Target: an isotopically pure lattice thermal conductivity at 300 K of 577 W/(m K) for SiC (zinc blende), within 3 W/(m K). Variable: biaxial strain in the (001) plane. Method: PBEsol in GPAW 26.7.0. Runs are possible only at the following settings: -0.5, 0, +0.5 and +1 %.

A first calculation at 0 % gives 558 W/(m K). This is below the target. One run does not show which direction raises the value, so a second run is made at +0.5 %. It gives 531 W/(m K).

By a linear estimate through the last two points, the target lies at about -0.35 %. The next run uses -0.5 % and yields 577 W/(m K). That lies within the tolerance, so no further run is needed. Total: three runs.